## Which of the crystals of space group P3m1 has the wanted band gap

The target is a band gap of 2.3 eV, with a tolerance of 0.1 eV. The candidates are 12 crystals of space group P3m1. The band gap comes from HSEsol calculations in VASP, one crystal at a time. All calculations start from structures that had been relaxed with r2SCAN. Each candidate is listed below with its mean atomic mass, which is already known.

| candidate | mean atomic mass (u) |
|---|---|
| AlCuNF | 30.9 |
| MgGeN2 | 31.2 |
| Si7Sn9 | 79.1 |
| Ga2SbP | 73.0 |
| Al2SbP | 51.7 |
| Al5BN6 | 19.1 |
| GaIn5As3P3 | 80.1 |
| In2SbP | 95.6 |
| ScCuNF | 35.4 |
| Ge5Sn | 80.3 |
| Si5Ge | 35.5 |
| CdHgTeSe | 129.9 |

Earlier data on crystals of space group P3m1 link the mean atomic mass to the band gap. A higher mean atomic mass there mostly means a smaller band gap. This directs the search.

CdHgTeSe is calculated first. It gives 0.0 eV. Below the target. The search turns to Ge5Sn, whose mean atomic mass is 80.3 u, a lower value. Its result is 0.0 eV. Too low. MgGeN2 is chosen next for its lower mean atomic mass of 31.2 u. The result is 1.4 eV. This is too low. A crystal with a lower mean atomic mass is next: Al5BN6, with 19.1 u. It gives 5.5 eV. A straight line through the last two results puts the target at a mean atomic mass of about 28.5 u. Of the candidates left, AlCuNF comes nearest, with 30.9 u. It gives 2.2 eV. The crystal meets the target. No further candidates are needed.